This section records a search among 11 crystals that contain carbon for one with a mean nearest-neighbour distance of 2.27 Å, with a tolerance of 0.01 Å. Candidates are calculated one after another with SevenNet-l3i5 using SevenNet.

Each candidate is listed below together with its mean atomic mass, which is already known.

```json
[
  {"candidate": "ZrTa8AlC6", "structure": "P-6m2", "mean atomic mass (u)": 102},
  {"candidate": "Mn3GeC", "structure": "Pm-3m", "mean atomic mass (u)": 50},
  {"candidate": "Si7Ge2Sn2C", "structure": "Cm", "mean atomic mass (u)": 49},
  {"candidate": "TaNbCN", "structure": "C2", "mean atomic mass (u)": 75},
  {"candidate": "HfTaC2", "structure": "R-3m", "mean atomic mass (u)": 96},
  {"candidate": "TiMoC2", "structure": "Pmm2", "mean atomic mass (u)": 42},
  {"candidate": "VMo2C3", "structure": "P-6m2", "mean atomic mass (u)": 46},
  {"candidate": "Si8GeC", "structure": "P1", "mean atomic mass (u)": 31},
  {"candidate": "NbSi2Ge2C", "structure": "P3m1", "mean atomic mass (u)": 51},
  {"candidate": "TaNbVC3", "structure": "P3m1", "mean atomic mass (u)": 60},
  {"candidate": "Ti2VCN2", "structure": "P3m1", "mean atomic mass (u)": 31}
]
```

In earlier results for crystals that contain carbon, a larger mean nearest-neighbour distance was mostly found where the mean atomic mass was higher. This relation, limited to crystals that contain carbon, is used to select candidates.

The first candidate is TiMoC2, with a mean nearest-neighbour distance of 2.18 Å. This is too low, so the next candidate has a higher mean atomic mass: TaNbCN, with 75 u. It gives 2.25 Å. That falls short, so the next candidate is HfTaC2, with a higher mean atomic mass of 96 u. The calculation gives 2.27 Å. Being within the tolerance, this crystal satisfies the search, and no further candidates are examined.